Goal: find the thickness of a hydrogen-capped film with (001) faces at which the electron affinity of Ge (diamond) reaches 3.865 eV, within 0.030 eV. Calculations with PBE in GPAW answer this. The settings open to us are limited to 4.3, 7.2, 10.1 and 13 Å.

First run at 13 Å gives 3.992 eV.

Since the first run was at the end of the range and already came out too high, the search can move in one direction only. 10.1 Å gives 3.856 eV. Target reached within the tolerance after two runs, so no further runs are needed.